The following runs, performed with PW91 in SIESTA, seek the strain along [001] under uniaxial stress that brings the mean nearest-neighbour distance of Rb2AgPdF6 (I4/mmm) to 2.2968 Å, with a tolerance of 0.0005 Å. Calculations are available only at the following settings: -3, -2, -1 and 0 %.

The search begins at -1 %, where the result is 2.3055 Å. So far the result is too high. It is known that stretching a crystal usually moves its atoms apart. The search therefore moves to -3 %, which yields 2.2971 Å. The deviation from the target is within the tolerance, and the search stops here.